CdFe4PbB4 (Cmmm): which pressure gives a density of 8.92 g/cm³, to within 0.05 g/cm³? Calculations with PET-OMat-S in UPET should answer this. Only 0, 4, 8 and 16 GPa can be run, and nothing else is available.

Starting at 0 GPa gives 8.65 g/cm³.
As the value is too low and pressure raises the density, the search moves to 4 GPa. This gives 8.94 g/cm³.
Inside the tolerance, so search finished. Total: two runs.